# Search among crystals of space group P2_1/c for a given minimum direct gap

This section searches 10 crystals of space group P2_1/c for one with a minimum direct gap of 1.841 eV to within 0.070 eV, calculating the minimum direct gap of each candidate in turn with PBEsol in VASP.

Table: mean nearest-neighbour distance of the candidates, from earlier calculations.

| candidate | mean nearest-neighbour distance (Å) |
|---|---|
| La2MgTiO6 | 2.05 |
| RbAuCl4 | 2.46 |
| HfSnO4 | 2.06 |
| Na3BN2 | 1.90 |
| PbPS3 | 2.22 |
| NaSb | 3.04 |
| PbSe2O5 | 1.81 |
| CaBiO3 | 2.18 |
| Ge2O3 | 1.92 |
| RuAsS | 2.33 |

Earlier results for crystals of space group P2_1/c show that those with a larger mean nearest-neighbour distance mostly have a smaller minimum direct gap. This guides the choice of candidates. First, CaBiO3 is calculated, giving 1.212 eV. This is too low, so a crystal with a smaller mean nearest-neighbour distance is next: Ge2O3, with a mean nearest-neighbour distance of 1.92 Å. It gives 1.871 eV. With 1.871 eV, Ge2O3 lies within the tolerance. The search ends after two runs.